Pressure required for a target lattice parameter c in Sr3Hf2O7 (I4/mmm)

The aim is to find the pressure at which Sr3Hf2O7 (I4/mmm) has a lattice parameter c of 20.620 Å, to within 0.010 Å. Calculations were performed with r2SCAN using VASP. Results exist for the settings 0, 1.5, 3, 4.5 and 6 GPa only. Intermediate settings were not computed.

The search begins at 0 GPa, where the result is 20.903 Å. As pressure usually shortens the lattice parameters, and the value obtained so far was too high, the search continued with 1.5 GPa. The result was 20.828 Å. On a straight line through the last two results, the target lies at approximately 5.7 GPa. At 6 GPa, the closest available setting, the value is 20.625 Å. With this result the target of 20.620 Å is met within the tolerance, and the search ends.